# Finding a suitable net spin moment per atom among crystals of space group Pmmn

We have 11 crystals of space group Pmmn and want one with a net spin moment per atom of 0.76 μB, within 0.05 μB. The net spin moment per atom is calculated for one candidate at a time, with PBEsol using VASP 6.6.1.

The following table shows the mean nearest-neighbour distance of the candidates, as found in earlier calculations.

| candidate | mean nearest-neighbour distance (Å) |
|---|---|
| NaV2O5 | 1.819 |
| RbV2O5 | 1.874 |
| Fe2TeSe | 2.478 |
| NiCu | 2.453 |
| AlCo3 | 2.452 |
| FeNi | 2.436 |
| LiV2O5 | 1.775 |
| Ni3Pd | 2.471 |
| LiMnO2 | 1.933 |
| CoSi | 2.322 |
| CrFeTe2 | 2.663 |

Among crystals of space group Pmmn, earlier results show a general pattern: where the mean nearest-neighbour distance is larger, the net spin moment per atom is mostly larger as well. This helps guide the search. Our first choice is CoSi, and its net spin moment per atom turns out to be 0.19 μB. As the value falls short of the target, a crystal with a larger mean nearest-neighbour distance is chosen next. This is CrFeTe2, at 2.663 Å, and the result is 1.26 μB. A straight line through the last two results puts the target at a mean nearest-neighbour distance of about 2.504 Å. Of the remaining candidates, Fe2TeSe comes nearest, with 2.478 Å, and gives 0.79 μB. This crystal therefore meets the target, and the search stops after three runs.